At which strain along a shortest lattice vector under uniaxial stress does the band gap of BiSbTeSe2 (single layer) reach 0.736 eV, within 0.010 eV? Calculations with PBEsol in the unnamed plane-wave code answer this. Calculations are available only at the following settings: 0, +1, +2 and +4 %.

The first run, at +1 %, gives 0.783 eV.

The result exceeds the target. A second run at +2 %, needed to find the direction, yields 0.732 eV. That falls within the tolerance, which ends the search. It took two runs in total.